Target minimum direct gap search across crystals of three elements

This search covers 9 crystals of three elements. The aim is a minimum direct gap of 1.62 eV, within 0.10 eV, calculated with PBEsol in SIESTA 5.4.2, one crystal after another.

For each candidate, the formation energy is already known from earlier calculations. The table collects these values.

\begin{tabular}{lr}
\hline
candidate & formation energy (eV/atom) \\
\hline
ScInO3 (I4/mcm) & -2.07 \\
Al3SbAs2 (Imm2) & -0.33 \\
Ba2WO5 (Pnma) & -2.93 \\
K2SnF4 (I4/mmm) & -2.59 \\
MnIn2O4 (spinel) & -1.57 \\
ZnWN2 (P6\_3/mmc) & -0.67 \\
LiAlO2 (P4\_12\_12) & -2.73 \\
BiVO4 (I4\_1/amd) & -2.03 \\
CsNbF6 (R-3) & -3.30 \\
\hline
\end{tabular}

Among crystals of three elements, a higher formation energy mostly goes with a smaller minimum direct gap, according to earlier results. The search uses this to pick candidates.

The calculation for MnIn2O4, our first pick, gives 0.26 eV. Too low. We pick ScInO3 with a lower formation energy of -2.07 eV/atom and obtain 1.56 eV. That settles it. This crystal is the one sought, found after two runs.